There are 13 crystals of three elements to choose from. We want a transverse speed of sound of 4.036 km/s, with a tolerance of 0.090 km/s. UPET 0.3.1 computes one candidate at a time with PET-OMat-S.

The table below lists the known mean atomic mass of each candidate.

| candidate | structure | mean atomic mass (u) |
|---|---|---|
| V2Ir9W | R3m | 168 |
| TaMoN | P3m1 | 97 |
| Cr3Ga2Mo3 | R32 | 73 |
| LiIn2Pt | Heusler | 108 |
| Si3GeC2 | Cc | 30 |
| Hf2GaRh | Pmmm | 132 |
| Ni3IrSi4 | Pm | 60 |
| Al2Co5Pt | R-3m | 68 |
| ScWC2 | P6_3/mmc | 63 |
| TiRu2W | P4/mmm | 108 |
| CrFeC2 | P-6m2 | 33 |
| ZnCuS2 | P3m1 | 48 |
| Ti2MoN3 | Immm | 39 |

The choice rests on earlier results for crystals of three elements. There, a higher mean atomic mass mostly comes with a lower transverse speed of sound.

1. We start with Cr3Ga2Mo3. The result is 3.341 km/s.
2. The value falls short of the target. We pick a lower mean atomic mass. ZnCuS2 has 48 u and yields 2.313 km/s.
3. The value for ZnCuS2 moved further from the target. The tendency with mean atomic mass does not hold here. The search proceeds. Since the value is too low, a crystal with a lower mean atomic mass is chosen next. This is Si3GeC2, with 30 u, and it gives 5.506 km/s.
4. The last two results define a straight line. It reaches the target at a mean atomic mass of roughly 38 u. The nearest candidate left is Ti2MoN3, at 39 u, which gives 4.086 km/s.

That is the crystal we wanted. The search took four runs.